# Which biaxial strain in the (001) plane yields the wanted refractive index for PbTiO3 (P4mm)

At what biaxial strain in the (001) plane does PbTiO3 (P4mm) have a refractive index of 2.73, within 0.01? PBEsol runs in VASP 6.6.1 are used to find out. At -3, -1.5, 0, +1.5 and +3 % a run is possible, and at no other setting.

A first calculation at -3 % returns 2.57. Already at an end of the range, the first run gave a value that is too low. That leaves settings on one side only. Next is -1.5 %, which gives 2.61. A straight line through the last two runs reaches the target near +3.0 %. The nearest available setting is +3 %, which gives 2.76. Drawing a straight line through the last two results puts the target at about +2.1 %. The run at +1.5 %, the nearest setting, gives 2.73. This lies within the tolerance. Done in four runs.